### Searching among crystals of four elements for a prescribed mean nearest-neighbour distance

Calculations with PET-OMat-S in UPET are performed on one candidate at a time to find which of 10 crystals of four elements has a mean nearest-neighbour distance of 2.536 Å, within 0.030 Å. The table below lists the known mean atomic mass of each candidate.

| candidate | mean atomic mass (u) |
|---|---|
| Cu2AuPdSn2 (P4/nmm) | 111.3 |
| Zr2HfMoSi4 (Pm) | 71.2 |
| Hf2Fe4SnC (P4/mmm) | 88.9 |
| ZrTiIrMo (F-43m) | 106.8 |
| BaFe2PbO6 (P4/mmm) | 55.2 |
| Cd4Pb2Se3S3 (P3m1) | 99.8 |
| NbSiSnC (Pmm2) | 62.9 |
| Ni3PtSiGe (P3m1) | 78.6 |
| GaCu2Ag4Sn (Amm2) | 93.4 |
| Ti6TaNbSi8 (Fmmm) | 49.1 |

Among crystals of four elements, a higher mean atomic mass has been found in earlier results to go mostly with a larger mean nearest-neighbour distance, and the selection was guided accordingly.

The first crystal examined is NbSiSnC, and its mean nearest-neighbour distance is 2.148 Å.

This result is too low, so a crystal with a higher mean atomic mass is taken next: Cd4Pb2Se3S3, with a mean atomic mass of 99.8 u. It gives 2.671 Å.

From a straight line through the last two points, the target is expected near a mean atomic mass of 90.3 u. Among those remaining, Hf2Fe4SnC (88.9 u) is nearest, and its calculation gives 2.540 Å.

This crystal is therefore the one that was sought, and the search was concluded after three runs.